Which share of Ge replaced by Si gives Ge (diamond) the wanted volume per atom

At which share of Ge replaced by Si does the volume per atom of Ge (diamond) reach 22.38 Å³, within 0.10 Å³? This is answered with PET-OMAD-S calculations in UPET 0.3.1. Calculations can be carried out only at the following settings: 0, 12.5, 50, 87.5 and 100 %.

A first run at 0 % yields 22.80 Å³. With the first run at the end of the available range and its result too high, all remaining candidates lie on one side. 50 % is tried next and gives 21.20 Å³.

A straight line through the last two runs reaches the target at about 13 %. The nearest available setting is 12.5 %, which gives 22.37 Å³. That result lies within the tolerance, so the search stops here after three runs.